A target density among crystals that contain zirconium

Among 10 crystals that contain zirconium, one with a density of 10.3 g/cm³, within 0.2 g/cm³, is sought. Candidates are calculated one at a time with PBEsol in the unnamed plane-wave code. Already available for each candidate is its mean atomic mass, as follows.

```
candidate,mean atomic mass (u)
ZrVN2 (P-3m1),43
ZrTiPb2O6 (R3m),65
ZrTaC2 (R-3m),74
ZrHf5N8 (I-4),78
Zr2Hf2O (P4/mmm),111
Sr3Zr2TiO9 (Cmmm),42
ZrS2 (P4_2/nmc),52
Ba2SrZr3O9 (Pmm2),52
ZrSn2 (Cmcm),110
ZrTaC2 (P-6),74
```

Earlier results for crystals that contain zirconium show that those with a higher mean atomic mass mostly have a higher density, and this guides the choice. ZrS2 comes first. Its density is 4.3 g/cm³. The value falls short, so the next candidate has a higher mean atomic mass: Zr2Hf2O (111 u), giving 10.3 g/cm³. Its result matches the target of 10.3 g/cm³ within the tolerance, and the search stops after two runs.